Our task is to locate the pressure that brings the density of Ti (diamond) to 3.93 g/cm³, within 0.04 g/cm³, by means of PBEsol calculations in the unnamed code. Runs may be carried out at -2, -1, 0, 0.3, 0.7, 1.5, 3, 5, 7.5 and 10 GPa, and at no other settings.

The first run, at -2 GPa, gives 3.56 g/cm³. Because pressure raises the density, a result that is too low tells us on which side of the current setting to look. The next run uses -1 GPa and yields 3.68 g/cm³.

Drawing a straight line through the two most recent points, we expect the target at roughly 1.08 GPa. The closest setting we can use is 0.7 GPa. It gives 3.86 g/cm³. A linear estimate from the last two results places the target near 1.36 GPa. We therefore run at 1.5 GPa, the nearest setting available, and obtain 3.95 g/cm³. This value is close enough to 3.93 g/cm³, and the search is complete after four runs.